The question is at which biaxial strain in its plane the minimum direct gap of GeSe (single layer) reaches 1.30 eV, within 0.02 eV. I answer it with HSE06@PBE calculations in GPAW 26.7.0. Before these calculations, all structures had been relaxed with PBEsol. For this check, calculations are possible at -0.8, 0, +0.8 and +1.6 % only, and I cannot add intermediate settings.

A first calculation at -0.8 % yields 1.17 eV. I began at one end of the available settings. The value was too low, so the only settings left to try were on one side, and I continued with 0 %. It gave 1.25 eV.

The straight line through the last two results meets the target at about +0.50 %. At +0.8 %, the closest setting, the result is 1.33 eV. I have to report that none of the settings fits. 0 % and +0.8 % are neighbours and bracket 1.30 eV, but both are outside tolerance. Of the two, +0.8 % is closer at 1.33 eV. A linear estimate between them gives about +0.50 %.